The question: at which biaxial strain in the (010) plane does the density of PdPt2IrSi4 (Pm) reach 11.35 g/cm³, within 0.01 g/cm³? We answer it with r2SCAN calculations in VASP. Runs are possible only at -1, 0, +1 and +2 %.

We start at 0 %. The result is 11.25 g/cm³.

The current result is too low. We know that stretching a crystal usually lowers its density. So we move to -1 %. The result there is 11.35 g/cm³.

That is close enough to 11.35 g/cm³. We stop here.